## Search among films that contain silicon for a target ionisation energy

Task: find which of 13 films that contain silicon had an ionisation energy of 7.2 eV, within 0.1 eV. The ionisation energy was calculated with r2SCAN in VASP 6.6.1, one candidate at a time. Earlier calculations had given the mean nearest-neighbour distance for every candidate. These values are listed below.

| candidate | crystal structure | film | mean nearest-neighbour distance (Å) |
|---|---|---|---|
| MgSiO3(0001) | R-3 | 9.1 Å | 1.80 |
| Cu2SiSeS2(010) | Imm2 | 16.5 Å | 2.19 |
| ZrSiC2(11-20) | R3m | 4.9 Å | 1.93 |
| MgSiAs2(110) | I-42d | 6.3 Å | 2.38 |
| SnSiO4(010) | Cmmm | 16.1 Å | 1.84 |
| SiO2(100) | C222_1 | 13.0 Å | 1.59 |
| MgSiN2(010) | Pna2_1 | 9.7 Å | 1.79 |
| Si2Ge2SnC(11-20) | P3m1 | 3.8 Å | 2.11 |
| HfSiC2(11-20) | R3m | 5.0 Å | 1.92 |
| La3SiI5(010) | P-1 | 8.7 Å | 3.00 |
| ZrSiGe2O8(100) | Cmmm | 9.3 Å | 1.83 |
| NiSi2P3(100) | Imm2 | 7.0 Å | 2.20 |
| Mg2Si(110) | antifluorite | 6.7 Å | 2.70 |

Previous results for films that contain silicon had shown that the ionisation energy was mostly lower where the mean nearest-neighbour distance was larger. This was used to pick candidates.

Started with ZrSiC2(11-20), which gave 3.6 eV. Result too low. Moved to a smaller mean nearest-neighbour distance with SiO2(100) (1.59 Å): 7.2 eV. That matched the target of 7.2 eV within the tolerance, and the search among crystals stopped here.